### The strain along [1-100] under uniaxial stress at which VSiC2 (P6_3mc) attains a given mean nearest-neighbour distance

For VSiC2 (P6_3mc), the aim is a mean nearest-neighbour distance of 1.9069 Å, within 0.0009 Å, by adjusting the strain along [1-100] under uniaxial stress. Each run is calculated with MACE-MPA-0 in MACE 0.3.16. No settings other than -2.25, -1.5, -0.75 and 0 % were accessible to the calculations.

Starting at 0 %, the result is 1.9134 Å. The result is too high, and because stretching a crystal usually moves its atoms apart, the search moves to −0.75 %, where the value is 1.9090 Å. The step moved toward the target without reaching it. Going further, to −2.25 %, gives 1.9003 Å. The results at −2.25 % and −0.75 % bracket the target. A run at −1.5 %, between the two, gives 1.9046 Å. The search ends without a match. The settings −1.5 % and −0.75 % are neighbours whose results bracket the target of 1.9069 Å, though both miss the tolerance. The closest result is that of −0.75 %, at 1.9090 Å, and a linear estimate puts the target at about −1.11 %.